### A crystal with a set maximum zone-centre phonon frequency without LO shift, chosen from crystals of three elements

One candidate at a time, MACE-MPA-0 calculations in MACE give the maximum zone-centre phonon frequency without LO shift of 14 crystals of three elements, with the aim of reaching 328.36 cm⁻¹ within 20.00 cm⁻¹. Earlier calculations provide the volume per atom for every candidate, as listed in the table.

```
candidate,volume per atom (Å³)
ZrWC2 (P3m1),14.032
MoSiC2 (R3m),11.676
LiGa2Ir (Heusler),13.966
SmGa3Au (I-4m2),19.846
SrGaSn (P6_3/mmc),28.444
Ga4InSb5 (I-4),30.976
Al2CO (I-42d),11.477
ZrNbC2 (P-3m1),12.810
Co2AgW (P4/mmm),13.380
Hf3PtSi4 (Pm),16.799
VRuN (I-4m2),10.829
NiWSi2 (P4/mmm),12.752
V3Cu3Sn2 (P-6m2),15.175
HfMnSi (P6_3/mmc),15.415
```

Since earlier results for crystals of three elements show that those with a larger volume per atom mostly have a lower maximum zone-centre phonon frequency without LO shift, the volume per atom of each candidate offered a guide to where its maximum zone-centre phonon frequency without LO shift would lie. For the first candidate, MoSiC2, the calculated maximum zone-centre phonon frequency without LO shift is 659.54 cm⁻¹. With the value too high, a candidate with a larger volume per atom follows. Hf3PtSi4, whose volume per atom is 16.799 Å³, gives 334.69 cm⁻¹. The search ends here, as this crystal is the one that was looked for.